We have 12 cobalt-doped crystals that contain ruthenium and want one with a change in volume per atom of -0.255 %, within 0.050 %. The change in volume per atom is calculated for one candidate at a time, with PBEsol using VASP 6.6.1. The following table shows the distance to the site's neighbours of the candidates, as found in earlier calculations.

```
candidate	crystal structure	defect	mean distance to neighbours (Å)
PtRu	R-3m	Co-doped, +1% biaxial strain in the (0001) plane, cell of 32 atoms	2.7219
LaRu4P12	Im-3	Co-doped, cell of 34 atoms	2.2687
RuAs2	Pnnm	Co-doped, cell of 24 atoms	2.3952
Al4CuRu	I422	Co-doped, cell of 24 atoms	2.4821
Al4NiRu	R-3m	Co-doped, cell of 24 atoms	2.4304
LaRu2P2	I4/mmm	Co-doped, cell of 25 atoms	2.2545
Al2CuRu	Cmme	Co-doped, cell of 32 atoms	2.6438
TaRuSb	half-Heusler	Co-doped, cell of 24 atoms	2.5945
RuB2	Pmmn	Co-doped, cell of 24 atoms	2.1158
RuSb2	Pnnm	Co-doped, cell of 24 atoms	2.5838
Ru	fcc	Co-doped, cell of 27 atoms	2.6451
IrRu5	R32	Co-doped, cell of 24 atoms	2.6351
```

Since earlier results for cobalt-doped crystals that contain ruthenium show that a larger distance to the site's neighbours mostly goes with a larger change in volume per atom, we can use the distance to the site's neighbours to guide the choice.

We begin with Co-doped Al4CuRu. Its change in volume per atom comes out as -1.921 %. That is too low, so the next candidate should have a larger distance to the site's neighbours: Co-doped PtRu, at 2.7219 Å. It gives -0.284 %. With this result the search ends: this crystal is the one that was looked for.